## Finding the biaxial strain in the (100) plane that gives CuAgPdSn (Pm) a chosen strain normal to the plane

At what biaxial strain in the (100) plane does CuAgPdSn (Pm) reach a strain normal to the plane of 1.722 %, to within 0.300 %? Calculations with PBEsol in VASP answer this. We can run calculations at -2.4, -1.2, +1.2 and +2.4 % and at no other settings.

A first calculation at +1.2 % yields -1.544 %.

The current value is too low. It is known that a crystal that is stretched in a plane usually gets thinner across it, so -1.2 % is the sensible next step. The run at -1.2 % gives 1.535 %.

That is close enough to the target of 1.722 %, and the search stops after two runs.